**Matching a wanted effective electron mass within a set of crystals that contain indium**

Among 13 crystals that contain indium, we look for one with an effective electron mass of 0.925 mₑ, to within 0.030 mₑ. Calculations use revTPSS in VASP, one candidate per run. Structural relaxation was done beforehand, with PBEsol.

Earlier calculations give the following values of minimum direct gap for the candidates:

```
candidate	minimum direct gap (eV)
InB3N4 (P-43m)	3.41
Ga2InAsP2 (Imm2)	0.90
AlGaIn2O6 (Cm)	1.93
Al2InAsP2 (P3m1)	1.33
Sc2AlIn3N6 (Amm2)	1.61
Li3InH8N4 (I-4)	1.36
Sc3AlIn2N6 (P3m1)	1.28
LaInTeSe (R3m)	1.41
LiInSe2 (R-3m)	1.23
Ga3InN4 (Amm2)	0.67
ScInO3 (R3c)	2.93
AlInTeC (R3m)	0.46
Y2GaInN4 (R3m)	1.24
```

We choose candidates with one rule in mind: in earlier results for crystals that contain indium, those with a larger minimum direct gap mostly had a larger effective electron mass.

We start with AlGaIn2O6. Its effective electron mass comes out as 0.220 mₑ. Because the result is too low, InB3N4 is calculated next. Its minimum direct gap of 3.41 eV is larger, and it yields 0.905 mₑ. This is the crystal we were looking for, so the search ends here.